Matching the volume per atom of Cr4AlCuTe8 (F-43m) to a goal through the strain along [110] under uniaxial stress

We want to find the strain along [110] under uniaxial stress at which Cr4AlCuTe8 (F-43m) has a volume per atom of 26.41 Å³, give or take 0.02 Å³. To find it, we run PBE calculations in the unnamed plane-wave code. The available settings are limited to -2.4, -1.2, 0, +1.2 and +2.4 %.

Starting at +2.4 %, the result is 26.52 Å³.

Our current value is too high, and stretching a crystal usually gives it more volume. The search therefore moves to 0 %, which gives 26.29 Å³.

Drawing a straight line through the last two results, we expect the target near +1.3 %. We take the closest available setting, +1.2 %, and get 26.40 Å³.

That is within the tolerance, so the search ends here.